### Locating a crystal with a given formation energy among crystals that contain tin

The task is to find, among 11 crystals that contain tin, one with a formation energy of -2.18 eV/atom within 0.09 eV/atom. Candidates are calculated one after another using SevenNet-l3i5 in SevenNet. The table below lists the volume per atom of every candidate, taken from earlier calculations.

| candidate | structure | volume per atom (Å³) |
|---|---|---|
| Li4SnS3O | Cmc2_1 | 17.73 |
| CdSnSb2 | R3m | 36.35 |
| TiGe2SnO6 | P4/mmm | 12.38 |
| CaSn2Pb | P4/mmm | 28.50 |
| BaAl2SnO6 | P4/mmm | 11.24 |
| SiSn | Pmma | 27.30 |
| Mg2Ge5SnO8 | Pm | 13.98 |
| SiGe2SnO8 | P1 | 18.92 |
| Sc2Sn2O7 | Fd-3m | 12.14 |
| Zr2HfSnO8 | P-1 | 13.01 |
| TiSiGeSnO8 | Imm2 | 10.21 |

Previous work on crystals that contain tin shows that a larger volume per atom mostly comes with a higher formation energy, which gives us a sensible order in which to try the candidates.

Our first candidate, Mg2Ge5SnO8, gives -1.43 eV/atom.

The result is above the target, so we move to a crystal with a smaller volume per atom. We choose TiSiGeSnO8 (10.21 Å³), which gives -2.15 eV/atom.

The target of -2.18 eV/atom is met within the tolerance, so this is the crystal we wanted.